For Ge7Sn (Cm), we look for the pressure that gives a lattice parameter c of 7.1302 Å (within 0.0040 Å). Calculations with PBE in GPAW will tell us. Keep in mind that we cannot pick any setting we like. Runs exist for 0, 0.5, 1 and 2 GPa and nothing else.

We start at 0 GPa. The result is 7.2107 Å.

We are too high at the moment. Recall that pressure usually shortens the lattice parameters. This points us to 0.5 GPa, which gives 7.1893 Å.

From a straight line through the last two results, we expect the target near 1.88 GPa. The nearest setting on offer is 2 GPa. There we get 7.1307 Å.

This is close enough to the target of 7.1302 Å. We stop here.